## Screening films with (010) faces for a given electron affinity

I looked for a crystal among 8 films with (010) faces with an electron affinity of 2.441 eV, within 0.100 eV, calculating the electron affinity for one candidate at a time with LDA in SIESTA. All calculations used structures that had previously been relaxed with HSE06.

The band gap of each candidate is known from earlier calculations and is listed below.

```
candidate        crystal structure    film  band gap (eV)
Al2BAs3(010)                  Imm2  17.1 Å          0.580
Ga2O3(010)                    Pbcn  10.0 Å          0.975
SrN6(010)                     Fddd   8.6 Å          3.426
Li3AlGa2O6(010)                 Cm  13.8 Å          1.575
SnPb4TeSe4(010)                R3m   6.5 Å          0.619
CaAl2O4(010)                P2_1/m   5.7 Å          3.999
SrCa4O5(010)                  C2/m   6.8 Å          2.534
Mg2CdSe3(010)                   Cc   6.3 Å          2.210
```

I picked the next candidate using a trend seen in earlier results for films with (010) faces, where those with a larger band gap mostly have a smaller electron affinity.

1. For the first candidate, Ga2O3(010), the calculation gives 5.947 eV.
2. Since the result exceeds the target, the next candidate has a larger band gap. I took SrN6(010) (3.426 eV) and obtained 2.413 eV.

The search therefore ends here, with this crystal as the one sought.